The question is which of the 12 crystals that contain silicon reaches a minimum direct gap of 1.08 eV within 0.20 eV. Each candidate gets its own calculation with r2SCAN in the unnamed code. The formation energy of each candidate is known from earlier calculations. The table lists it.

| candidate | structure | formation energy (eV/atom) |
|---|---|---|
| Ag2SiSe3 | Cmc2_1 | -0.320 |
| MgSiO3 | R-3 | -2.959 |
| HfSi4C5 | P3m1 | -0.232 |
| Hf3SiO8 | Immm | -3.424 |
| Si3CO8 | P1 | -2.446 |
| SiSn2PbO8 | P2 | -1.772 |
| Li2CdSiTe4 | I-42m | -0.632 |
| BaSi2 | P4_332 | -0.436 |
| SiGe | P6_3mc | 0.019 |
| SiO2 | P3_221 | -3.022 |
| Ca2SiO4 | I4/mmm | -3.175 |
| La2Si2O7 | P2_1/m | -3.469 |

For crystals that contain silicon, earlier results link formation energy and minimum direct gap. A higher formation energy usually comes with a smaller minimum direct gap. The next candidate is chosen on this basis.

The first calculation, for Li2CdSiTe4, gives 1.65 eV. Since this exceeds the target, the search moves to a higher formation energy. Ag2SiSe3 has -0.320 eV/atom and gives 1.25 eV. This is the crystal sought. The search took two runs.